### Finding the strain along [1-100] under uniaxial stress that gives BN (P6_3/mmc) a target band gap

This workflow looks for the strain along [1-100] under uniaxial stress that brings the band gap of BN (P6_3/mmc) to 3.428 eV, with a tolerance of 0.006 eV. The calculations use GFN1-xTB in tblite. Calculations are possible at -3.6, -2.4, -1.2 and 0 %. Settings in between these values are not covered.

At 0 %, the first calculation gives 3.348 eV. The first run used the setting at one end of the available range, and its result was too low. Only settings on one side of it remain, so the next run uses -2.4 %, which gives 3.430 eV. The search is complete after two runs, because this value is within the tolerance. If the results are interpolated, the setting for exactly 3.428 eV comes out at about -2.34 %.